## Si (I-43m): lattice parameter a against pressure

Which pressure brings the lattice parameter a of Si (I-43m) to 9.983 Å, within 0.004 Å? Spline MEAM calculations in LAMMPS give the answer. Runs are possible only at 0, 0.5, 1, 1.5 and 2 GPa.

At 0 GPa, the first run gives 10.039 Å. The current result is too high. This points to 0.5 GPa, because pressure usually shortens the lattice parameters, and the run at 0.5 GPa gives 10.018 Å.

The linear estimate from the last two runs is about 1.33 GPa, so the next run is at 1.5 GPa, the nearest setting: 9.975 Å. The results at 0.5 GPa and 1.5 GPa bracket the target. The next run, at 1 GPa, gives 9.996 Å. The results for 1 GPa and 1.5 GPa lie on either side of the target 9.983 Å, but neither is within tolerance. The closest is 1.5 GPa at 9.975 Å. A straight line between the two results reaches the target at about 1.31 GPa.